The minimum direct gap of Ga3In5Se5S3 (Pm) as a function of biaxial strain in the (001) plane, with a search for a target value

At which biaxial strain in the (001) plane does the minimum direct gap of Ga3In5Se5S3 (Pm) reach 0.496 eV, within 0.030 eV? I answer this with r2SCAN+rVV10 calculations in VASP. Before these calculations, the structures were relaxed with r2SCAN+D3(BJ). My calculations cover 0, +1, +2 and +3 % and nothing else.

I start at 0 %, which gives 1.059 eV. At the extreme setting used first, the computed value is too high. The remaining settings lie on a single side, and +1 % is taken next. It gives 0.866 eV. Drawing a straight line through the last two results, I expect the target at about +2.9 %. At +3 %, the nearest setting, I get 0.509 eV. This is within the tolerance, so I stopped after three runs.